Using VASP with r2SCAN, we vary the pressure for TiWO4 (Pmn2_1) until its change in volume per atom comes to -1.48 %, within 0.10 %. Runs are possible only at 2, 4, 6 and 8 GPa, so the answer is limited to these settings.

The search begins at 6 GPa, which gives -2.25 %.

This is too low, and one run does not show which way to go. A second run at 4 GPa gives -1.53 %. With this, the target is met and the search is complete.